# Searching films that contain phosphorus for a chosen electron affinity

Among 9 films that contain phosphorus, which one has an electron affinity of 3.4 eV (within 0.1 eV)? We compute candidates singly with PBE in the unnamed plane-wave code.

We start from the band gap of the candidates, which earlier calculations provide and the following table shows.

```
candidate,crystal structure,film,band gap (eV)
Ga3Sb2P(010),Imm2,19.0 Å,0.2
Al6As5P(10-10),P31m,12.1 Å,1.6
Ga3InP4(11-20),P3m1,9.9 Å,1.5
AlP(110),zinc blende,7.7 Å,1.4
In5Sb3P2(110),–,"12 Å, P at the surface",0.3
In2SbP(11-20),P3m1,13.3 Å,0.5
In2AsP(11-20),R3m,8.6 Å,1.0
AlGaIn2P4(11-20),P3m1,10.1 Å,1.5
AlBPN(11-20),P3m1,6.3 Å,1.9
```

For films that contain phosphorus, earlier results link a larger band gap mostly to a smaller electron affinity. We pick candidates with this in mind. First we compute AlGaIn2P4(11-20) and find an electron affinity of 3.9 eV. The result exceeds the target. Next comes AlBPN(11-20), whose band gap is larger at 1.9 eV, and it yields 3.4 eV. This meets the target 3.4 eV, so this crystal is the one we look for. The search ends after two runs.